**Setting the pressure for a target mean nearest-neighbour distance in Si6GeSn (R3m)**

For Si6GeSn (R3m), the goal is a mean nearest-neighbour distance of 2.3978 Å, with a tolerance of 0.0010 Å. The setting to vary is the pressure, and each run is a PET-MAD-S 1.6 calculation in UPET. The available runs cover 0, 1, 2 and 3 GPa and nothing in between.

Starting from 2 GPa, the calculation gives 2.3880 Å.

So far the result is too low, and pressure usually brings the atoms closer together. That points the search toward 1 GPa, where the value becomes 2.3976 Å.

This result falls inside the tolerance, and the search stops here.